A crystal with a set ionisation energy, sought among films with (010) faces that contain selenium

Among 12 films with (010) faces that contain selenium, we seek one with an ionisation energy of 5.219 eV (within 0.060 eV). Candidates are calculated singly, with PBEsol in GPAW, until one meets this. The following table shows the mean nearest-neighbour distance of the candidates, as found in earlier calculations.

\begin{tabular}{lrrr}
\hline
candidate & crystal structure & film & mean nearest-neighbour distance (Å) \\
\hline
Na3AlGeSe(010) & Ima2 & 13.8 Å & 2.7537 \\
Pt2Se3S(010) & Cm & 3.7 Å & 2.2733 \\
GaCuSeS(010) & Cc & 7.7 Å & 2.2769 \\
BiSbTe2Se(010) & Cm & 4.3 Å & 2.7075 \\
LiAsSe2(010) & Cc & 13.5 Å & 2.4523 \\
Cd5HgTe3Se3(010) & Cm & 20.0 Å & 2.6566 \\
Hg6Te5Se(010) & Cm & 20.5 Å & 2.7394 \\
Zn2SeS(010) & Cm & 3.9 Å & 2.2736 \\
AlAgSeS(010) & Cc & 8.2 Å & 2.3478 \\
ZnCd3Se2S2(010) & Cm & 4.1 Å & 2.3811 \\
GeSnTeSe(010) & R3m & 6.3 Å & 2.6375 \\
Mg2SeS(010) & Pmmn & 10.6 Å & 2.5966 \\
\hline
\end{tabular}

Since earlier results for films with (010) faces that contain selenium show the ionisation energy mostly to be lower when the mean nearest-neighbour distance is larger, the candidates are chosen with this in mind.

The first candidate is BiSbTe2Se(010), whose ionisation energy comes out as 4.832 eV. That is too low, so the next candidate is a crystal with a smaller mean nearest-neighbour distance: GeSnTeSe(010), whose mean nearest-neighbour distance is 2.6375 Å. It gives 4.540 eV. This goes against the rule of thumb: GeSnTeSe(010) lies further from the target than before. Mean nearest-neighbour distance is therefore not all that matters, and we carry on. As the result lies below the target, the next choice is LiAsSe2(010), with a smaller mean nearest-neighbour distance of 2.4523 Å. It gives 5.219 eV. Since this agrees with 5.219 eV, the crystal sought has been found, after three runs.